**Finding the strain along [11-20] under uniaxial stress at which NbCo6Mo (P-6m2) reaches a target volume per atom**

At which strain along [11-20] under uniaxial stress does the volume per atom of NbCo6Mo (P-6m2) reach 11.57 Å³, within 0.01 Å³? This question is answered by calculations with PET-OMat-S in UPET. Only the settings -3.6, -2.4, -1.2 and 0 % can be used in the calculations.

The run at 0 % serves as a starting point and gives 11.76 Å³. It is known that stretching a crystal usually gives it more volume. With the present value too high, the search therefore continues with −2.4 %, and the result is 11.63 Å³.

From the last two runs, a linear estimate gives about −3.5 %. The next run is made at −3.6 %, the setting closest to it, with the result 11.57 Å³. The result falls within the tolerance, and the search stops after three runs.